Which crystal, of 11 crystals that contain scandium, reaches a longitudinal speed of sound of 7.738 km/s, within 0.100 km/s? Candidates are calculated singly with SevenNet-0 in SevenNet.

Each candidate's mean atomic mass, known beforehand, is given below.

| candidate | structure | mean atomic mass (u) |
|---|---|---|
| LiSc2NbO6 | Pm | 28.58 |
| Sc2GaSbTe5Se | Pm | 99.84 |
| LuScNb2O8 | P2 | 44.48 |
| Sc2TaNbO8 | P2 | 40.98 |
| Y2Sc2ZrHfO10 | Cm | 43.59 |
| ScInN2 | P-4m2 | 46.95 |
| Sc6Al3Ga2BN12 | P31m | 27.88 |
| ScGaO3 | C2/m | 32.54 |
| LaScHf2O7 | C2/c | 59.35 |
| Sc5InO9 | Cm | 32.24 |
| ScTe | NiAs type | 86.28 |

For crystals that contain scandium, earlier results link a higher mean atomic mass to a lower longitudinal speed of sound in most cases, which helps pick the next candidate.

Y2Sc2ZrHfO10 comes first. Its longitudinal speed of sound is 6.681 km/s.

Since the value is too low, LiSc2NbO6 is tried next for its lower mean atomic mass of 28.58 u. It gives 5.699 km/s.

Contrary to the guide, LiSc2NbO6 moves the result away from the target. Other factors besides the mean atomic mass matter here. The search continues. Since the value is too low, Sc6Al3Ga2BN12 is tried next for its lower mean atomic mass of 27.88 u. It gives 7.744 km/s.

This crystal meets the target of 7.738 km/s, and the search ends after three runs.